The question is which of 13 crystals that contain oxygen has an electronic permittivity of 4.38, within 0.10. We calculate the electronic permittivity with PBEsol in Quantum ESPRESSO, one candidate at a time. One thing to keep in mind: the structures were relaxed beforehand with a different method, PBE.

From earlier calculations, we already know the minimum direct gap of each candidate:

```
candidate,structure,minimum direct gap (eV)
TiO2,P6_222,3.40
ZrO2,I4_1/amd,4.05
AlGaIn2O6,P-6m2,1.86
ZrSiO4,I-4m2,3.44
ZrSiO4,F-43m,5.01
ZnBeO2,P3m1,2.08
TiSiO4,F-43m,4.26
ZrTiO4,I-4m2,2.47
BaZrO3,cubic perovskite,3.32
BeO,wurtzite,7.33
Mg3ZnO4,Pm-3m,3.13
K2CO3,P6_3/mmc,3.24
SiO2,P3_121,5.90
```

The choice is guided by earlier results for crystals that contain oxygen, in which a larger minimum direct gap mostly came with a lower electronic permittivity.

We start with K2CO3, and its electronic permittivity comes out at 2.28. Since that's too low, we look for a smaller minimum direct gap. For AlGaIn2O6 the minimum direct gap is 1.86 eV, and the result is 4.39. So this crystal is the match, and the search ends after two runs.